We determine the biaxial strain in the (001) plane at which the volume per atom of AlP (zinc blende) reaches 20.84 Å³ to within 0.03 Å³, using MACE-MPA-0 calculations in MACE. Runs are available exclusively at -2, -1, 0, +1 and +2 %, and no intermediate settings were examined.

The first calculation, at 0 %, gives 20.68 Å³. The present value is too low. Because stretching a crystal usually gives it more volume, the appropriate next setting is +2 %, and this yields 20.98 Å³. The last two runs, joined by a straight line, indicate a setting of about +1.1 %. The nearest available choice is +1 %, returning 20.83 Å³. As this matches 20.84 Å³ within the tolerance, the procedure is complete after three runs.